The goal was to identify which of 13 crystals that contain ruthenium has a transverse speed of sound of 3.898 km/s to within 0.070 km/s. For this purpose, the transverse speed of sound was calculated with r2SCAN in the unnamed code, one candidate after another.

For all candidates, the mean atomic mass is available in advance and is summarized below.

| candidate | mean atomic mass (u) |
|---|---|
| AgPt2Ru (P3m1) | 150 |
| FeCoRuGe (F-43m) | 72 |
| Al4NiRu3 (Im-3m) | 59 |
| Cu2AgRu (P3m1) | 84 |
| ZrRu (CsCl type) | 96 |
| Al2RhRu (P4/mmm) | 64 |
| FeRuTe4 (P2/m) | 111 |
| Nb2CuRu (P4/mmm) | 88 |
| Al6Ru (R-3) | 38 |
| Nb2RuMo (P4/mmm) | 96 |
| TiAlRuW (F-43m) | 90 |
| TaAl2Ru3 (P4/mmm) | 90 |
| TaRuGe (P4/nmm) | 118 |

Since earlier results for crystals that contain ruthenium show that a lower transverse speed of sound is mostly found where the mean atomic mass is higher, the search was directed accordingly.

The first candidate, ZrRu, gives a transverse speed of sound of 3.095 km/s. This is below the target, so we turned to a crystal with a lower mean atomic mass, namely Al4NiRu3 (59 u), which gives 4.042 km/s. A straight line through the last two results puts the target at a mean atomic mass of about 65 u. Of those left, Al2RhRu comes nearest (64 u), and it gives 3.920 km/s. With agreement within the tolerance, this crystal is the one sought, found after three runs.